Using GPAW with PBE, I determine at which strain along [010] under uniaxial stress the volume per atom of ZrWS2 (Pmm2) is 15.89 Å³, to within 0.01 Å³. The set of settings I can compute is fixed to -3, -2, -1 and 0 %, and no other setting can be checked.

My first calculation is at 0 %, with a result of 16.00 Å³.

The last run left the value too high. Given that stretching a crystal usually gives it more volume, the next setting should be -1 %. With it I get 15.95 Å³.

From a straight line through the last two results, I expect the target near -2.2 %. At -2 %, the nearest setting I can use, the result is 15.91 Å³.

I continue further in the same direction, to -3 %. The result is 15.86 Å³.

The search ends without a match. Neighbouring settings -3 % and -2 % bracket the target of 15.89 Å³, yet both results stay outside the tolerance. I record -2 % as the closest, with 15.91 Å³, and note that linear interpolation puts the target at about -2.4 %.